At what pressure does the longitudinal speed of sound of LiBr (rock salt) reach 5.1 km/s, to within 0.1 km/s? We answer this with calculations using PBEsol in VASP 6.6.1. The settings at which a run can be made are 0, 5, 10 and 15 GPa, and none besides.

At 0 GPa the calculation gives 3.9 km/s.

With the first run made at a limit of the range and its value too low, settings on only one side are left for consideration. 10 GPa is selected next. The result is 5.1 km/s.

This meets the target of 5.1 km/s within the tolerance, and the search ends after two runs.